**Picking a crystal by its density of states near the Fermi level: a look at crystals that contain cobalt**

Out of 11 crystals that contain cobalt, which one comes to a density of states near the Fermi level of 0.99 states/eV per atom, within 0.05 states/eV per atom? We check the candidates one after another with revPBE in GPAW 26.7.0. For the geometry, an earlier relaxation with PBEsol was used. Each candidate's mean atomic mass is known in advance, as the table shows:

| candidate | structure | mean atomic mass (u) |
|---|---|---|
| CoSi2 | fluorite | 38 |
| Co5Cu3 | Fmm2 | 61 |
| Co2NiMo2Si4 | P3m1 | 53 |
| Co2Cu3Ag | Pm | 69 |
| Co3Cu2Pt | Cmmm | 83 |
| Co3Pd | P-6m2 | 71 |
| AlCo3Cu4 | P3m1 | 57 |
| CoNi3Si2Ge2 | Pm | 55 |
| TiNbCo4 | F-43m | 63 |
| MnCo6Pt | P4/mmm | 75 |
| Co2Ge | P6_3/mmc | 63 |

Previous results give us a rule of thumb for crystals that contain cobalt. When their mean atomic mass is higher, their density of states near the Fermi level is mostly higher too, and this guides the choice.

1. First up is CoNi3Si2Ge2, and its density of states near the Fermi level is 0.28 states/eV per atom.
2. The value lies below the target. A crystal with a higher mean atomic mass should help, so MnCo6Pt (75 u) is next, giving 1.48 states/eV per atom.
3. The linear estimate from the last two results is a mean atomic mass of about 67 u. That makes Co2Cu3Ag, with 69 u, the nearest remaining match, and it gives 0.75 states/eV per atom.
4. A linear estimate from the last two results points to a mean atomic mass near 71 u. Of those still untested, Co3Pd is closest at 71 u, and it comes out at 0.96 states/eV per atom.

That matches the target of 0.99 states/eV per atom, so this crystal is the one the search was after.